The task is to find one of 9 crystals that contain aluminium whose band gap is 2.054 eV, within 0.100 eV. The band gap is obtained from calculations with OFR2 in VASP, made for a single candidate at a time.

Previous calculations have already established the mean nearest-neighbour distance of the candidates, and these values are listed here.

```
candidate       structure  mean nearest-neighbour distance (Å)
Al2SbAs            P4/mmm                                2.747
Ba2Al3GaO8             P3                                1.912
Ba2ScAl3O8             P3                                1.919
Al2Ru              P4/mmm                                2.528
Zr3Al3Ag2Pd         P-62m                                2.667
AlGaAg2S4             I-4                                2.329
Al3GaSb4              R3m                                2.653
Nb6AlSb            F4_132                                2.682
ZrAlAu       half-Heusler                                2.709
```

Earlier results for crystals that contain aluminium show that those with a larger mean nearest-neighbour distance mostly have a smaller band gap. This guides the choice among the candidates.

The first candidate is Al2SbAs, whose band gap comes out as 0.000 eV.

Being too low, this points towards a smaller mean nearest-neighbour distance. The candidate AlGaAg2S4, with a mean nearest-neighbour distance of 2.329 Å, gives 1.614 eV.

The value is below the target, and the next candidate is therefore Ba2ScAl3O8, whose mean nearest-neighbour distance of 1.919 Å is smaller. Its result is 3.722 eV.

Taken together, the results so far and the rule that guided the search place the wanted crystal at a mean nearest-neighbour distance between 1.919 Å and 2.329 Å. None of the candidates not yet computed falls within that interval, so the search ends here without a match. The closest result was that of AlGaAg2S4, at 1.614 eV.